We have 9 sheets that contain indium and want one whose ionisation energy is 5.76 eV, give or take 0.08 eV. The ionisation energy is calculated with VASP at the HSE06 level, one crystal at a time. These calculations start from crystal structures that had been relaxed with another method, namely PBE+D3(BJ). Earlier calculations provide the following values of the band gap for the candidates.

```
candidate	form	band gap (eV)
GaInTe2	single layer	2.19
InAgCl4	2 layers	3.38
GaInSeS	2 layers	2.04
Ga5InTe6	2 layers	1.82
InSe	turned 180°, Se over In	1.82
InTe	parallel, Te over Te	1.86
InBiTeSe2	single layer	0.96
InClO	single layer	4.14
InS	4 layers	1.94
```

A helpful pattern from earlier results on sheets that contain indium is that a larger band gap usually comes with a higher ionisation energy. We follow it when choosing.

The search starts with InBiTeSe2, for which we obtain 5.67 eV.

We are below the target, so we go to Ga5InTe6, whose band gap is larger at 1.82 eV. This gives 5.27 eV.

This time the rule of thumb fails: Ga5InTe6 is further from the target than before. So band gap is not all that counts, and we keep going. Since the value is too low, we look for a larger band gap. GaInTe2 has 2.19 eV, and its result is 5.80 eV.

This is close enough, so this crystal is our answer after three runs.